To find the biaxial strain in the (0001) plane at which the in-plane stress of Ba3CaNb2O9 (P6_3/mmc) is 1.824 GPa, within 0.400 GPa, I ran a series of calculations with PBEsol in Quantum ESPRESSO. Bear in mind that the calculations can be set up at -2, -1, +1 and +2 % and at no other settings.

The first run, at +2 %, gave 3.726 GPa. Since the value was too high and more stretching needs more tensile stress, the sensible next step was -1 %. It gave -2.046 GPa. The last two runs, joined by a straight line, point to about +1.0 %. I ran the nearest setting available, +1 %, which came out at 1.921 GPa. Since this lies within the tolerance, the search was complete after three runs.